Target: an ionisation energy of 3.34 eV, within 0.20 eV, for one of 12 films that contain yttrium. Calculations are done one at a time with PBEsol in VASP. Before these calculations, all structures had been relaxed using PBE. Known band gap values for the candidates, from earlier calculations:

```
candidate	crystal structure	film	band gap (eV)
YScO3(11-20)	P3m1	5.3 Å	2.8
YBiO3(11-20)	P3m1	7.5 Å	2.7
YAl2InN4(11-20)	P3m1	8.5 Å	1.3
YNbO4(001)	P2/c	10.6 Å	3.5
YIn2N3(010)	Immm	9.7 Å	0.3
YTaO4(010)	P2/c	11.1 Å	4.0
LuYSe2F2(11-20)	R-3m	8.1 Å	2.2
Y2HfO5(001)	Cmcm	10.9 Å	3.1
YN(001)	rock salt	12.3 Å	0.2
YSc2N3(010)	Immm	4.7 Å	0.4
KYS2(11-20)	R-3m	4.1 Å	3.0
YClO(100)	P4/nmm	9.8 Å	4.2
```

Choice of candidate uses a trend from earlier results: among films that contain yttrium, those with a larger band gap mostly have a higher ionisation energy.

Beginning with YIn2N3(010) gives 4.16 eV. The result is above target. Next comes YN(001), whose band gap is smaller at 0.2 eV, and it gives 3.29 eV. Close enough to 3.34 eV, so this crystal is the answer. Stopped after two runs.